Finding the pressure that gives Cd5Te3Se2 (I-4m2) a chosen change in volume per atom

Aim of this experiment: find the pressure that brings the change in volume per atom of Cd5Te3Se2 (I-4m2) to -3.83 % (tolerance 0.20 %). Method: PBEsol, as implemented in SIESTA. No settings other than 1, 2, 3 and 4 GPa can be used for a run.

We start at 4 GPa and obtain -6.92 %. We started at the edge of the range of settings, and the value obtained there falls short of the target. This leaves only one side open. The second step therefore takes 3 GPa, and the calculation returns -5.46 %. A straight line through the two latest points gives about 1.9 GPa. We run the nearest available setting, 2 GPa, and get -3.81 %. The result is within the tolerance, which completes the search. In total we made three runs.